The runs below search for the pressure that gives ZnSiN2 (Pna2_1) a lattice parameter b of 6.021 Å, allowing 0.008 Å either way. They were done with LDA in VASP. The data set contains runs for 0, 5, 10, 15 and 20 GPa, and for no other settings.

A first run is made at 15 GPa. It gives 6.061 Å. At this point the value is too high. The search continues on the side given by the fact that pressure usually shortens the lattice parameters, which leads to 20 GPa and a result of 6.026 Å. This is within the tolerance, and the search ends after two runs.